Out of 11 crystals that contain vanadium, one with a formation energy of -0.75 eV/atom is sought, within 0.09 eV/atom. Each candidate is calculated in turn with r2SCAN in VASP.

The table below gives the mean nearest-neighbour distance of every candidate, taken from earlier calculations.

```
candidate	mean nearest-neighbour distance (Å)
NbVO4 (P-42_1m)	1.962
Hf2VWC4 (C2/m)	2.187
TiV3Co8 (P-4m2)	2.450
Li6VCl8 (Fm-3m)	2.519
NbV3Si4 (Pmmm)	2.519
TaVMoC2 (R3m)	2.116
VW3Si8 (Cmmm)	2.568
V2GaInO8 (P2)	1.826
V2WN3 (P-62c)	2.098
VCrB2 (Cm)	1.976
TiVW2O8 (Cmm2)	1.926
```

The search relies on a trend seen in earlier results for crystals that contain vanadium. Those with a larger mean nearest-neighbour distance mostly have a higher formation energy.

The first calculation, for NbV3Si4, gives -0.30 eV/atom. The value lies above the target, so the next candidate needs a smaller mean nearest-neighbour distance. Hf2VWC4, with 2.187 Å, gives -0.71 eV/atom. That settles it: this is the crystal that was looked for.